The question is which strain along [0001] under uniaxial stress brings the uniaxial stress of AuPbO2 (P6_3/mmc) to -1.71 GPa, within 0.20 GPa. Each run uses PBEsol in SIESTA 5.4.2. Available settings for runs: -1.6, -0.8, +0.8 and +1.6 %, and none in between.

The search starts at -0.8 % and gets -0.94 GPa. Because more stretching needs more tensile stress, a value that is too high points to -1.6 %. That setting gives -1.81 GPa. That meets the target of -1.71 GPa within tolerance. The search stops here, after two runs.